Crystals that contain aluminium: selecting by effective hole mass

Question: which of 11 crystals that contain aluminium has an effective hole mass of 2.986 mₑ, within 0.020 mₑ? The effective hole mass is calculated with r2SCAN in VASP, one candidate at a time.

From earlier calculations, the minimum direct gap is known for every candidate. It is listed below.

| candidate | minimum direct gap (eV) |
|---|---|
| Al3Ga3As2P4 (Pmm2) | 1.834 |
| Al4As2PN (Cm) | 0.398 |
| Al3InSb3As (Cm) | 0.720 |
| AlIn3Sb2P2 (Amm2) | 0.392 |
| AlGaIn8As10 (Cm) | 0.315 |
| AlGaB2N4 (R3m) | 4.070 |
| Al3InAs2P2 (Pm) | 1.870 |
| Al2B3Sb5 (C2) | 1.540 |
| Y2AlInN4 (P3m1) | 1.487 |
| Al3InO6 (Cm) | 4.261 |
| Y3Al4N7 (C2/m) | 2.220 |

For crystals that contain aluminium, a larger minimum direct gap mostly goes with a larger effective hole mass. We use this to pick the next candidate.

The search begins with Al3InAs2P2, whose effective hole mass is 0.295 mₑ. Too low. Next comes a crystal with a larger minimum direct gap, Al3InO6 (4.261 eV). Result: 2.974 mₑ. This is the crystal that was sought.